**Which of the crystals of three elements meets a density target**

Target density 6.50 g/cm³, tolerance 0.30 g/cm³, among 16 crystals of three elements. Calculations one candidate at a time, PBEsol in VASP. Known in advance for all candidates: the mean atomic mass.

| candidate | structure | mean atomic mass (u) |
|---|---|---|
| Al3CoNi2 | P2/m | 42.88 |
| VMoSi4 | F222 | 43.21 |
| TaNbB2 | P4/mmm | 73.87 |
| Sc2CdO4 | R3m | 38.05 |
| Nb4AsP3 | Fdd2 | 67.43 |
| MnInO3 | P6_3/mmc | 43.55 |
| CdSn3S4 | Pm-3m | 74.60 |
| Ca3Al2Si2 | Immm | 32.91 |
| Ag2SiF6 | Fm-3m | 39.76 |
| Li2AlIn | Heusler | 38.92 |
| AgAu3Pb4 | R3m | 190.95 |
| SiGe6Sn3 | R3m | 82.00 |
| GePb5C2 | R3m | 141.58 |
| TaNb5N6 | Pmm2 | 60.79 |
| YTaO4 | I4_1/amd | 55.64 |
| Hg6Te5Se | Cmmm | 160.04 |

For crystals of three elements, mean atomic mass and density have mostly risen together in earlier results: a higher mean atomic mass, a higher density. Candidates are picked accordingly.

First run on Ag2SiF6: 5.35 g/cm³. Being below the target, this result points to a crystal with a higher mean atomic mass. TaNb5N6, whose mean atomic mass is 60.79 u, gives 9.48 g/cm³. The last two results, joined by a straight line, place the target near a mean atomic mass of 45.62 u. Of the remaining candidates, MnInO3 (43.55 u) is closest. Result 6.30 g/cm³. This crystal is the one sought. Search complete.